This search goes through 13 crystals of space group P-43m to find a mean nearest-neighbour distance of 2.7346 Å, within 0.0300 Å. One candidate is calculated at a time, using r2SCAN in GPAW. The known mean atomic masses of the candidates are listed below.

| candidate | mean atomic mass (u) |
|---|---|
| AlB3Sb4 | 68 |
| Nb2Cd3P4 | 72 |
| In4SbAs3 | 101 |
| Al3InSb4 | 85 |
| Al4SbAs3 | 57 |
| Cs3KNa4Se4 | 70 |
| Be4Se3S | 38 |
| SrLi3InTe4 | 82 |
| SiGe7 | 67 |
| Cu3PS4 | 44 |
| CdHg3S4 | 105 |
| ZnHg3S4 | 99 |
| Nb2Cd3Sb4 | 112 |

For crystals of space group P-43m, earlier results show that the mean nearest-neighbour distance is mostly larger where the mean atomic mass is higher. This helps in choosing which candidate to try.

1. For a start, Al3InSb4 is taken. Its mean nearest-neighbour distance is 2.6961 Å.
2. Since the value is too low, ZnHg3S4 is chosen next for its higher mean atomic mass, 99 u. It gives 2.4302 Å.
3. For ZnHg3S4 the value went the wrong way, contrary to the rule of thumb. The mean atomic mass alone does not decide the outcome, and the search continues. Since the value is too low, CdHg3S4 is chosen next for its higher mean atomic mass, 105 u. It gives 2.5559 Å.
4. That is too low, so the next candidate has a higher mean atomic mass: Nb2Cd3Sb4, with 112 u. It gives 2.7435 Å.

The result meets the target value 2.7346 Å. This crystal is the one sought, found after four runs.